Screening of crystals of the Cu3Au type for a target minimum optical phonon frequency

This section searches 11 crystals of the Cu3Au type for a minimum optical phonon frequency of 141.61 cm⁻¹ within 5.00 cm⁻¹, calculating one candidate at a time with WC in SIESTA. The following table lists the candidates together with the mean atomic mass of each, already known.

```json
[
  {"candidate": "GaFe3", "mean atomic mass (u)": 59.31},
  {"candidate": "NaIn3", "mean atomic mass (u)": 91.86},
  {"candidate": "Fe3Au", "mean atomic mass (u)": 91.13},
  {"candidate": "TiZn3", "mean atomic mass (u)": 61.00},
  {"candidate": "FeAu3", "mean atomic mass (u)": 161.69},
  {"candidate": "NiAu3", "mean atomic mass (u)": 162.40},
  {"candidate": "Ag3Au", "mean atomic mass (u)": 130.15},
  {"candidate": "Li3Cu", "mean atomic mass (u)": 21.09},
  {"candidate": "AuPt3", "mean atomic mass (u)": 195.55},
  {"candidate": "CuAg3", "mean atomic mass (u)": 96.79},
  {"candidate": "LaIn3", "mean atomic mass (u)": 120.84}
]
```

Among crystals of the Cu3Au type, a higher mean atomic mass has mostly gone with a lower minimum optical phonon frequency in earlier results, and the choice is made accordingly.

The first calculation, for NaIn3, yields a minimum optical phonon frequency of 63.58 cm⁻¹.

Since the value is too low, the search moves to a lower mean atomic mass and takes Li3Cu (21.09 u), which yields 190.10 cm⁻¹.

The last two results, connected by a straight line, point to a mean atomic mass of about 48.21 u. The next candidate is therefore GaFe3, whose mean atomic mass of 59.31 u is closest. Its result is 187.76 cm⁻¹.

The value lies above the target. Choosing a higher mean atomic mass, the next candidate is Fe3Au at 91.13 u, giving 148.60 cm⁻¹.

The four runs made did not yield the wanted crystal. Its mean atomic mass is expected to lie between 91.13 u and 91.86 u, an estimate based on the results so far and on the rule that directed the search. Every untried candidate lies outside this interval. The closest value obtained was 148.60 cm⁻¹, for Fe3Au.